Target: uniaxial stress of Ta3NbO10 (P1) equal to -2.38 GPa, within 0.50 GPa. The strain along [100] under uniaxial stress needed is found from r2SCAN calculations in VASP. Only the settings -3, -1.5, +1.5 and +3 % are available for calculation.

Run 1, at +1.5 %: 2.52 GPa. The value so far is too high. Since more stretching needs more tensile stress, the next setting was taken on the side this indicates: -1.5 %, which gave -2.54 GPa. This is within the tolerance, and the search ends.